We search among 9 films that contain oxygen for one with an electron affinity of 2.25 eV. A difference of 0.10 eV is allowed. Each candidate is calculated in turn with r2SCAN in the unnamed plane-wave code. We already have the band gap for all candidates from earlier calculations. They are listed below.

| candidate | crystal structure | film | band gap (eV) |
|---|---|---|---|
| NbGaO4(001) | P2/c | 7.4 Å | 3.08 |
| MgZn2O3(010) | Imm2 | 19.6 Å | 2.04 |
| PbO2(100) | Pbcn | 5.1 Å | 0.92 |
| HfO2(101) | P4_2/nmc | 11.9 Å | 4.79 |
| BaZrO3(100) | I4/mcm | 11.9 Å | 4.04 |
| Sc2TiSiO7(010) | Cm | 13.0 Å | 4.27 |
| LiGeBO4(100) | I-4 | 9.0 Å | 4.12 |
| CaSb2O6(11-20) | P-31m | 8.0 Å | 2.36 |
| Mn2As2O7(110) | C2/m | 10.4 Å | 1.56 |

We choose the next candidate with a rule from earlier results. For films that contain oxygen, the electron affinity is mostly smaller when the band gap is larger.

We begin with Mn2As2O7(110) and obtain 4.17 eV. This lies above the target. So we move to a larger band gap. NbGaO4(001) has 3.08 eV and gives 3.95 eV. Too high. We need a larger band gap, so we take HfO2(101) (4.79 eV). It gives 2.26 eV. It is within the tolerance, so the search ends with this crystal.